### Screening of crystals that contain oxygen for a given basal-plane thermal expansion coefficient at 300 K

Among 12 crystals that contain oxygen, one with a basal-plane thermal expansion coefficient at 300 K of 12.3 ×10⁻⁶/K (tolerance 0.7 ×10⁻⁶/K) is sought. Candidates are calculated one by one using PET-OMAD-S in UPET.

Starting point: bulk modulus per candidate, from earlier calculations.

```
candidate          bulk modulus (GPa)
NaTlO2 (R-3m)                    77.7
GaCuO2 (P6_3/mmc)               162.4
AlCuO2 (R-3m)                   179.8
TiO2 (I4_1/amd)                 190.5
KTlO2 (R-3m)                     77.8
K2HgO2 (I4/mmm)                  30.8
LiRhO2 (R-3m)                   121.3
RbTlO2 (R-3m)                    78.5
NaInO2 (R-3m)                    93.5
LiAlO2 (R-3m)                   140.0
SnO2 (I4_1/amd)                 151.1
YCuO2 (R-3m)                    123.8
```

Earlier results for crystals that contain oxygen show that those with a higher bulk modulus mostly have a smaller basal-plane thermal expansion coefficient at 300 K. This guides the choice of candidates. Run 1: TiO2, 4.8 ×10⁻⁶/K. This is too low, so a crystal with a lower bulk modulus is next: GaCuO2, with 162.4 GPa. It gives 11.2 ×10⁻⁶/K. A straight line through the last two results puts the target at a bulk modulus of about 157.6 GPa. Of the remaining candidates, SnO2 (151.1 GPa) is nearest. It gives -1.5 ×10⁻⁶/K. SnO2 deviates from the expected trend: its value moved away from the target. Bulk modulus alone does not determine the outcome. Continuing. Since the result is below target, NaInO2 is chosen for its lower bulk modulus of 93.5 GPa. It gives 14.8 ×10⁻⁶/K. The last two results, joined by a straight line, point to a bulk modulus of roughly 102.3 GPa. Next: LiRhO2 (121.3 GPa), result 15.8 ×10⁻⁶/K. The result for LiRhO2 moved away from the target, against the rule of thumb. Bulk modulus is therefore not the only factor. The search continues. Since the result is above target, LiAlO2 is chosen for its higher bulk modulus of 140.0 GPa. It gives 12.6 ×10⁻⁶/K. This is the crystal that was looked for, and the search ends.